### Finding the thickness of a hydrogen-capped film with (111) faces that gives C (diamond) the wanted ionisation energy

I want to find the thickness of a hydrogen-capped film with (111) faces at which C (diamond) has an ionisation energy of 4.13 eV, to within 0.03 eV. The runs use r2SCAN in GPAW 26.7.0. Runs are possible only at the following settings: 4.1, 6.2, 8.2 and 10.3 Å.

First run: at 10.3 Å, the value is 3.60 eV.
Only one direction is open now. The first run used the setting at the edge of the range and fell short, so the next run uses 6.2 Å. Its result is 3.86 eV.
The last step went the right way but not far enough, so the next run is at 4.1 Å. It gives 4.14 eV.
The result is within the tolerance, so no further runs are needed. The search took three runs in total.

The table below lists all runs described above, in the order in which they were made.

| thickness (Å) | ionisation energy (eV) |
|---|---|
| 10.3 | 3.60 |
| 6.2 | 3.86 |
| 4.1 | 4.14 |